Among 15 crystals that contain indium, one is sought whose density is 4.4 g/cm³, within 0.2 g/cm³. Each candidate is calculated in turn, using PET-MAD-S 1.6 in UPET 0.3.1. The table lists each candidate with its mean atomic mass, which is already known.

```
candidate     structure  mean atomic mass (u)
GaInSe2             R3m                 85.62
In4BiSbP2            Pm                106.50
InGe4Bi3Te10         Pm                128.24
AlGaIn2B2As6         Cm                 66.46
Ga3InN4           Pm-3m                 47.50
GaInO3         P6_3/mmc                 46.51
In2CdTe4          I-42m                121.78
In3Pd3Sn2           R3m                112.64
Al2InAs3           P3m1                 65.59
Al2GaIn2B3P8         Pm                 39.60
GaInP2           P4/mmm                 61.62
Sc3InN4            C2/c                 38.21
In2Bi             P-6m2                146.21
GaInCdS4           Ama2                 60.74
GaInBi2O6         P-6m2                 69.85
```

The choice is guided by earlier results. For crystals that contain indium, those with a higher mean atomic mass mostly show a higher density. The search begins with In2CdTe4, which gives 5.6 g/cm³. Since this is too high, GaInSe2 is chosen next. Its mean atomic mass, 85.62 u, is lower. It gives 5.6 g/cm³. This is too high. So the next candidate should have a lower mean atomic mass. It is GaInCdS4, with a mean atomic mass of 60.74 u. It gives 4.1 g/cm³. A straight line through the last two results puts the target at a mean atomic mass of about 65.72 u. Of the candidates left, Al2InAs3 comes nearest, at 65.59 u. It gives 4.4 g/cm³. This crystal fits. Four runs were made in all.